We search for the pressure at which the minimum optical phonon frequency of W4Si3Ge5 (Imm2) equals 125.4 cm⁻¹ within 0.4 cm⁻¹, using PBEsol in the unnamed plane-wave code. Runs can only be done at 0, 5, 10 and 15 GPa. Nothing in between is available.

Starting at 0 GPa, the calculation returns 122.3 cm⁻¹. Run 1 was at an end of the available range. The value was too low. The search continues on the one remaining side. Setting 5 GPa gives 125.3 cm⁻¹. The target of 125.4 cm⁻¹ is met within the tolerance, and the search finishes after two runs.